To determine the biaxial strain in the (100) plane at which BaPI (Cc) attains a strain normal to the plane of −1.575 %, within 0.300 %, a series of PBEsol calculations was carried out in GPAW 26.7.0. Calculations are available only at -2.4, -1.2, +1.2 and +2.4 %, so the search is confined to these settings.

The value obtained at −2.4 %, the starting point, is 3.038 %. It is known that a crystal that is stretched in a plane usually gets thinner across it. As the result so far was too high, the search continued with −1.2 %, yielding 1.510 %.

Drawing a straight line through the last two points suggests a setting of about +1.2 %. The calculation at +1.2 %, the nearest possible value, gives −1.477 %. This is close enough to the target of −1.575 %, and the search ended after three runs.

In the table below, the runs described above appear in the sequence in which they were performed.

| strain (%) | normal strain (%) |
|---|---|
| −2.4 | 3.038 |
| −1.2 | 1.510 |
| 1.2 | −1.477 |